Which of 11 phosphorus-doped crystals that contain carbon has a maximum gap near the Fermi level of 1.39 eV, within 0.08 eV? We calculate the maximum gap near the Fermi level for one candidate at a time with PBE in VASP.

Previous calculations provide the distance to the site's neighbours of each candidate. The table lists them.

```json
[
  {"candidate": "SiC", "crystal structure": "zinc blende", "defect": "P-doped, cell of 32 atoms", "mean distance to neighbours (Å)": 1.829},
  {"candidate": "HfSiC2", "crystal structure": "P3m1", "defect": "P-doped, cell of 32 atoms", "mean distance to neighbours (Å)": 2.170},
  {"candidate": "Si3SnC4", "crystal structure": "P3m1", "defect": "P-doped, cell of 32 atoms", "mean distance to neighbours (Å)": 2.292},
  {"candidate": "Mg2Se3C2O3", "crystal structure": "C2", "defect": "P-doped, cell of 30 atoms", "mean distance to neighbours (Å)": 1.696},
  {"candidate": "Si3Sn2C5", "crystal structure": "P3m1", "defect": "P-doped, cell of 30 atoms", "mean distance to neighbours (Å)": 2.260},
  {"candidate": "TiSi4C5", "crystal structure": "R3m", "defect": "P-doped, cell of 40 atoms", "mean distance to neighbours (Å)": 2.179},
  {"candidate": "Si2SnC3", "crystal structure": "Imm2", "defect": "P-doped, cell of 30 atoms", "mean distance to neighbours (Å)": 2.190},
  {"candidate": "Si2GeC3", "crystal structure": "P3m1", "defect": "P-doped, cell of 24 atoms", "mean distance to neighbours (Å)": 1.913},
  {"candidate": "TiSiC2", "crystal structure": "P6_3mc", "defect": "P-doped, cell of 32 atoms", "mean distance to neighbours (Å)": 2.273},
  {"candidate": "C", "crystal structure": "diamond", "defect": "P-doped, cell of 54 atoms", "mean distance to neighbours (Å)": 1.706},
  {"candidate": "NaLi3C4", "crystal structure": "Pmm2", "defect": "P-doped, cell of 32 atoms", "mean distance to neighbours (Å)": 1.645}
]
```

The search is guided by earlier results for phosphorus-doped crystals that contain carbon: where the distance to the site's neighbours is larger, the maximum gap near the Fermi level is mostly smaller. We start with P-doped C and obtain a maximum gap near the Fermi level of 3.69 eV. This is too high, so the next candidate has a larger distance to the site's neighbours: P-doped TiSiC2, with 2.273 Å. It gives 0.46 eV. Drawing a straight line through the last two results gives a distance to the site's neighbours of about 2.110 Å for the target. Next, then, is P-doped HfSiC2 (2.170 Å), with 0.50 eV. This is too low, so the next candidate has a smaller distance to the site's neighbours: P-doped Si2GeC3, with 1.913 Å. It gives 0.71 eV. We need a higher value and therefore a smaller distance to the site's neighbours. The next candidate, P-doped SiC (1.829 Å), yields 1.37 eV. The search ends with this crystal, which meets the target after five runs.